## Which biaxial strain in the (001) plane gives BeO (P4_2/mnm) the strain normal to the plane we want

What biaxial strain in the (001) plane puts the strain normal to the plane of BeO (P4_2/mnm) at -0.4 %? Within 0.1 % is good enough. We try settings one by one with PBE in the unnamed code. Runs are possible at -2, -1, +1 and +2 %. That's the full list.

Let's begin at +2 %. We get -0.8 %.

The last value was too low. We know a crystal that is stretched in a plane usually gets thinner across it. That tells us the side to search. +1 % is next, and it gives -0.4 %.

Close enough to -0.4 %. We can stop.